# Search over pressure for a target density in LiC (Immm)

The aim is to determine the pressure for which LiC (Immm) attains a density of 1.628 g/cm³, within a tolerance of 0.010 g/cm³. The calculations are carried out in UPET with PET-OMat-S+D3(BJ). Calculations are available only at the following settings: 0, 2, 4 and 8 GPa.

The first run, at 0 GPa, gives 1.421 g/cm³. So far the result is too low. It is known that pressure raises the density. The search therefore moves to 2 GPa, which yields 1.480 g/cm³. A linear estimate based on the last two results places the target near 7.0 GPa. The closest setting that can be used is 8 GPa, and it yields 1.626 g/cm³. The target is thus met at 8 GPa, with a value of 1.626 g/cm³. The search took three runs.